Among 10 crystals that contain sulfur, we look for a transverse speed of sound of 1.511 km/s, to within 0.070 km/s, running PET-OMat-S in UPET for one candidate after another. Each candidate's mean atomic mass is known in advance and listed below.

\begin{tabular}{lr}
\hline
candidate & mean atomic mass (u) \\
\hline
ZnCd2HgS4 (Pm) & 77.4 \\
Cd5Hg3Se4S4 (R3m) & 100.5 \\
Al2NiS4 (C2/m) & 34.4 \\
CdHg5S6 (P31m) & 109.0 \\
Zn4TeSe2S (Cm) & 72.4 \\
LiInS2 (R3m) & 46.5 \\
LiCrS2 (C2/m) & 30.8 \\
Zn3Cd3SeS5 (P3m1) & 64.4 \\
BaCu2S3 (Cmcm) & 60.1 \\
TiNbS4 (P2\_1/c) & 44.8 \\
\hline
\end{tabular}

The choice is guided by earlier results for crystals that contain sulfur: where the mean atomic mass is higher, the transverse speed of sound is mostly lower.

1. A first calculation, for ZnCd2HgS4, returns 1.977 km/s.
2. Above target, so the search moves to a higher mean atomic mass: Cd5Hg3Se4S4 at 100.5 u gives 1.641 km/s.
3. That is too high, so a crystal with a higher mean atomic mass is next: CdHg5S6, whose mean atomic mass is 109.0 u. It gives 1.548 km/s.

This is the crystal that was looked for. It meets 1.511 km/s, and the search needed three runs.